Picking a crystal by its density of states near the Fermi level from crystals that contain niobium

The goal is a density of states near the Fermi level of 0.49 states/eV per atom, to within 0.03 states/eV per atom, among 11 crystals that contain niobium. Candidates are calculated one after another with PBE in SIESTA 5.4.2. The candidates and their mean nearest-neighbour distances, as obtained in earlier calculations:

```json
[
  {"candidate": "NbSi2 (P6_422)", "mean nearest-neighbour distance (Å)": 2.592},
  {"candidate": "NbMo2CN2 (P-6m2)", "mean nearest-neighbour distance (Å)": 2.200},
  {"candidate": "KLaNb2O6 (P4/mmm)", "mean nearest-neighbour distance (Å)": 2.184},
  {"candidate": "RbScNb2O6 (I-42m)", "mean nearest-neighbour distance (Å)": 2.137},
  {"candidate": "BaZrNbPbO6 (Pmm2)", "mean nearest-neighbour distance (Å)": 2.202},
  {"candidate": "NbCrWSi6 (I4mm)", "mean nearest-neighbour distance (Å)": 2.555},
  {"candidate": "NbCu (WC type)", "mean nearest-neighbour distance (Å)": 2.764},
  {"candidate": "NbWCN (Pmm2)", "mean nearest-neighbour distance (Å)": 2.199},
  {"candidate": "NbN (P-62m)", "mean nearest-neighbour distance (Å)": 2.094},
  {"candidate": "Nb3W2 (Fmmm)", "mean nearest-neighbour distance (Å)": 2.774},
  {"candidate": "NbS2 (I4_1/amd)", "mean nearest-neighbour distance (Å)": 2.441}
]
```

The mean nearest-neighbour distance serves as a guide here, since earlier results for crystals that contain niobium show that a larger mean nearest-neighbour distance mostly comes with a higher density of states near the Fermi level.

The first candidate is NbWCN, with a density of states near the Fermi level of 0.12 states/eV per atom. The value falls short of the target, so the next candidate has a larger mean nearest-neighbour distance. NbSi2 (P6_422), at 2.592 Å, gives 0.39 states/eV per atom. The linear estimate is a mean nearest-neighbour distance of about 2.738 Å. Of the remaining candidates, NbCu comes closest with 2.764 Å, and it gives 0.84 states/eV per atom. Outcome after three runs: no hit. The expected range for the mean nearest-neighbour distance is 2.592 Å to 2.764 Å, and no candidate left untried lies in it. The value for NbSi2 (P6_422) came closest, at 0.39 states/eV per atom.